We want the share of N replaced by P at which the maximum zone-centre vibration frequency of AlGa2N3 (I-4m2) reaches 614.51 cm⁻¹, within 8.00 cm⁻¹. r2SCAN calculations in the unnamed plane-wave code answer this. We restrict the search to the settings we can compute, which are 0, 16.7, 50, 83.3 and 100 %.

We begin with 16.7 %. This gives 685.19 cm⁻¹. This is above the target. We do not yet know the direction, so a second run at 50 % follows. It yields 609.57 cm⁻¹. That is close enough to 614.51 cm⁻¹, and we stop here after two runs. To hit 614.51 cm⁻¹ exactly, the setting would be about 47.8 %, by interpolation between the runs.